The aim of this search is to find the strain along [0001] under uniaxial stress at which the density of LiAuSn2 (P-3m1) reaches 8.376 g/cm³, within 0.005 g/cm³. Each setting is checked by a calculation with PBEsol in GPAW. The available settings are -1.5, -1, -0.5 and 0 %, and runs at any other setting are not possible.

Starting at -1 %, the workflow obtains 8.405 g/cm³. It is known that stretching a crystal usually lowers its density. With the value so far too high, the workflow continues on the side this indicates and calculates 0 %, which yields 8.345 g/cm³. A linear estimate based on the last two runs gives about -0.52 %, and the run at the nearest available setting, -0.5 %, results in 8.374 g/cm³. This result lies within the tolerance around the target of 8.376 g/cm³, so the search stops here after three runs.